## KLaSn2O6 (P4/mmm): finding the shear strain between [110] and [001] that gives the wanted minimum direct gap

The question here is which shear strain between [110] and [001] gives KLaSn2O6 (P4/mmm) a minimum direct gap of 2.09 eV, within 0.01 eV. I calculated it with optB86b-vdW in VASP 6.6.1. The crystal structures were relaxed with PBEsol before these calculations. I have 0, +2.25, +4.5 and +6.75 % to choose from when setting up runs, and nothing in between.

I started at 0 %, which gives 2.20 eV.

The next run uses +4.5 % and gives 2.14 eV. I chose it because the first run, made at the extreme setting, gave a result that was too high, so only settings on one side were left.

A straight line through the last two runs reaches the target at about +8.3 %. The nearest setting available is +6.75 %, which gives 2.07 eV.

No available setting hits the target. The results for +4.5 % and +6.75 % bracket 2.09 eV, yet both miss the tolerance. I note +6.75 % as the closest, at 2.07 eV, and a linear interpolation puts the target at roughly +6.1 %.